The task: find, among 9 crystals of space group P-43m, a crystal whose band gap equals 0.66 eV to within 0.10 eV. RPBE calculations in Elk 10.4.9 handle one candidate at a time. We take the crystal structures from an earlier relaxation with PBEsol. The mean atomic mass is known beforehand for every candidate, as the table shows.

```
candidate  mean atomic mass (u)
Al4SbP3                    40.3
Cd4Se3S                    89.8
VCu3Te4                    94.0
InB3P4                     33.9
Al3InP4                    40.0
InB3N4                     25.4
VCu3Se4                    69.7
AlB3N4                     14.4
Cd4Te3S                   108.1
```

Earlier results on crystals of space group P-43m guide the search. In that group, crystals whose mean atomic mass is higher mostly have a smaller band gap.

1. First we compute Al3InP4 and find a band gap of 1.83 eV.
2. We need a higher mean atomic mass and take VCu3Se4, with 69.7 u. It returns 0.88 eV.
3. Too high, so we turn to a higher mean atomic mass and pick Cd4Se3S (89.8 u). The result is 0.89 eV.
4. The rule of thumb fails for Cd4Se3S: its result moves away from the target. The mean atomic mass is not all that counts, and the search continues. Since the value is too high, we choose VCu3Te4, with a higher mean atomic mass of 94.0 u, and obtain 0.60 eV.

This meets the target 0.66 eV, so this crystal is the one we look for. The search ends after four runs.